The question is at which pressure the mean nearest-neighbour distance of Cu2O (Pn-3m) reaches 1.790 Å, within 0.002 Å. I answered it with PBEsol+D3(BJ) calculations in GPAW. We can only run the calculations at 0, 3, 6 and 9 GPa.

At 6 GPa, the first run gives 1.800 Å. The value so far is too high. Since pressure usually brings the atoms closer together, the next run was 9 GPa, which gave 1.790 Å. That is close enough to 1.790 Å, so no further runs are needed.